We're looking among 12 crystals that contain copper for one with a Fermi velocity of 4.0 ×10⁵ m/s, to within 0.3 ×10⁵ m/s. We work through them one by one, using PBEsol in Quantum ESPRESSO 7.5. Here is the mean nearest-neighbour distance of each candidate, from earlier calculations:

```json
[
  {"candidate": "Co2NiCu (I4/mmm)", "mean nearest-neighbour distance (Å)": 2.43},
  {"candidate": "AlCoCu (P3m1)", "mean nearest-neighbour distance (Å)": 2.46},
  {"candidate": "AlCuAg (I4mm)", "mean nearest-neighbour distance (Å)": 2.59},
  {"candidate": "GaNiCu (P3m1)", "mean nearest-neighbour distance (Å)": 2.46},
  {"candidate": "YCu (CsCl type)", "mean nearest-neighbour distance (Å)": 2.96},
  {"candidate": "CuAgAuSn (F-43m)", "mean nearest-neighbour distance (Å)": 2.81},
  {"candidate": "CoCuRu (P3m1)", "mean nearest-neighbour distance (Å)": 2.50},
  {"candidate": "CuPtIr (half-Heusler)", "mean nearest-neighbour distance (Å)": 2.45},
  {"candidate": "CuAu3 (Cu3Au type)", "mean nearest-neighbour distance (Å)": 2.81},
  {"candidate": "CoCu2Ag (R3m)", "mean nearest-neighbour distance (Å)": 2.52},
  {"candidate": "Cu3Ru (P-6m2)", "mean nearest-neighbour distance (Å)": 2.54},
  {"candidate": "Cu2Te (F-43m)", "mean nearest-neighbour distance (Å)": 2.58}
]
```

For crystals that contain copper, a larger mean nearest-neighbour distance has mostly gone with a higher Fermi velocity in earlier results, so that's a useful guide here.

The first candidate is AlCuAg, which gives 11.1 ×10⁵ m/s. Since the result is above the target, we pick Co2NiCu with its smaller mean nearest-neighbour distance of 2.43 Å. That gives 2.7 ×10⁵ m/s. From a straight line through the last two results, the target sits at about 2.45 Å in mean nearest-neighbour distance. Nearest of the remaining candidates is CuPtIr (2.45 Å), which gives 2.4 ×10⁵ m/s. So CuPtIr took us further from the target, even though mean nearest-neighbour distance said otherwise. Mean nearest-neighbour distance is only a rough guide, and the search continues. Since the result is below the target, we pick Cu3Ru with its larger mean nearest-neighbour distance of 2.54 Å. That gives 4.4 ×10⁵ m/s. The linear estimate from the last two results says mean nearest-neighbour distance should be about 2.52 Å. We take CoCu2Ag, with 2.52 Å, the closest left, and get 4.1 ×10⁵ m/s. This one meets the target of 4.0 ×10⁵ m/s within the tolerance, which makes it the crystal we were after.